We want to find which of 14 crystals that contain antimony has a maximum zone-centre phonon frequency without LO shift of 244.3 cm⁻¹, within 20.0 cm⁻¹. We calculate the maximum zone-centre phonon frequency without LO shift for one candidate at a time with SevenNet-l3i5 in SevenNet.

Each candidate's mean nearest-neighbour distance is known from earlier calculations. The values are as follows.

| candidate | structure | mean nearest-neighbour distance (Å) |
|---|---|---|
| Al2Sb4As3P3 | P3m1 | 2.539 |
| VFeCu2Sb2 | P4mm | 2.652 |
| MgPbSb4O12 | P-31m | 2.060 |
| Al2BSb2As | P3m1 | 2.466 |
| TaReSb2O8 | I-4 | 1.969 |
| TaSbSe5 | Cmcm | 2.573 |
| NaMgSb | P4/nmm | 3.004 |
| AlGa2Sb2As | P3m1 | 2.585 |
| GeSb2Te2Se2 | I-4m2 | 2.875 |
| TaFeSb | half-Heusler | 2.579 |
| Ti3Sn2Sb2 | C2/m | 2.815 |
| SrSbP | P4/nmm | 2.675 |
| Ga2In3Sb5 | C2 | 2.746 |
| Al5Sb3As2 | I-4m2 | 2.596 |

Earlier results for crystals that contain antimony show that those with a larger mean nearest-neighbour distance mostly have a lower maximum zone-centre phonon frequency without LO shift. I use this to guide the choice.

We begin the search with TaReSb2O8. Its maximum zone-centre phonon frequency without LO shift comes out as 938.7 cm⁻¹.

This is above the target, so we pick a crystal with a larger mean nearest-neighbour distance next: GeSb2Te2Se2, with a mean nearest-neighbour distance of 2.875 Å. It gives 148.7 cm⁻¹.

The last two results suggest, by a straight line, a mean nearest-neighbour distance of about 2.765 Å for the target. Among the candidates left, Ga2In3Sb5 (2.746 Å) is nearest, and its result is 180.8 cm⁻¹.

A linear estimate from the last two results points to a mean nearest-neighbour distance of about 2.491 Å. Al2BSb2As comes closest among those left, with 2.466 Å, and gives 380.4 cm⁻¹.

A straight line through the last two results places the target at a mean nearest-neighbour distance of about 2.657 Å. Of the remaining candidates, VFeCu2Sb2 comes closest (2.652 Å), and it gives 244.1 cm⁻¹.

This matches 244.3 cm⁻¹ within the tolerance, so the search ends here after five runs.